**Picking one of the films that contain selenium by its ionisation energy**

I searched 14 films that contain selenium for one with an ionisation energy of 5.79 eV, allowing 0.05 eV either way. The ionisation energy of each candidate came from a separate LDA calculation in CP2K 2026.2. Before these calculations, the structures were relaxed with PBE, which is a different method from the one used for the values here.

Previous calculations provide the band gap of all candidates, as follows:

```
candidate,crystal structure,film,band gap (eV)
Zn4TeSeS2(010),Cm,8.1 Å,1.931
K2CdSiSe4(100),I-4,11.3 Å,1.545
Cd3TeSeS(010),Cm,6.6 Å,1.460
Ge5Te3SeS(010),Cm,8.2 Å,0.866
MgCdSe2(11-20),P3m1,6.5 Å,2.049
GaCuSeS(010),Cc,7.8 Å,1.095
Ti3Se4(0001),P6_3/m,5.3 Å,0.170
ZnCd2SeS2(11-20),P3m1,6.2 Å,1.663
GaCuSe2(110),I-42d,4.0 Å,1.717
Ga2SeS2(100),Imm2,7.5 Å,2.023
PbSeO3(001),P2_1/m,6.4 Å,3.567
Al4TeSeC2(11-20),–,"7 Å, Se at the surface",0.868
Cd3SeS2(11-20),P3m1,6.4 Å,1.531
BiSb3Te4Se2(010),Cm,6.3 Å,0.588
```

For films that contain selenium, earlier results suggest a trend: the band gap and the ionisation energy tend to rise together, so those with a larger band gap mostly have a higher ionisation energy. This guides which one to pick. The search begins with Cd3SeS2(11-20). Its ionisation energy is 5.96 eV. Too high, so the next choice is a crystal whose band gap is smaller. That is GaCuSeS(010), at 1.095 eV, and it comes out at 5.39 eV. Drawing a straight line through the last two points, the target should lie near a band gap of 1.401 eV. The closest remaining candidate is Cd3TeSeS(010) at 1.460 eV, which gives 5.75 eV. That is close enough to 5.79 eV, so the search stops with this crystal.